In this example we have 11 crystals that contain antimony and want to find one whose effective electron mass is 0.35 mₑ, within 0.02 mₑ. The effective electron mass is calculated for one candidate at a time, using PBEsol in GPAW.

Earlier calculations have already provided the band gap for every candidate, as shown in the table below.

| candidate | structure | band gap (eV) |
|---|---|---|
| Al8SbAs3P4 | R3m | 0.727 |
| Li18SbAs5 | P-62m | 0.517 |
| Al2GaInSb4 | Pmm2 | 0.484 |
| Li6Sb2Se5S | P1 | 1.703 |
| Pb2SbPO6 | Pmm2 | 0.708 |
| Cs2NaSbCl6 | Fm-3m | 2.962 |
| Al2GaSbAs2 | Imm2 | 1.002 |
| Cs2AgSbBr6 | Fm-3m | 0.625 |
| Al3InSbAs3 | Ima2 | 0.612 |
| Al2Ga2SbAs3 | R3m | 0.327 |
| K2BiSbF12 | Cmmm | 3.343 |

Earlier work on crystals that contain antimony shows a trend that helps here, since a larger band gap tends to come with a larger effective electron mass. Following this trend, we can pick the next candidate more sensibly.

Our first choice is Al2Ga2SbAs3. Its effective electron mass turns out to be 0.04 mₑ.

That falls short of the target, so we move to a larger band gap and calculate Al2GaSbAs2 (1.002 eV). The result is 0.35 mₑ.

That is close enough to 0.35 mₑ, which makes this crystal the one we wanted. We needed two runs to find it.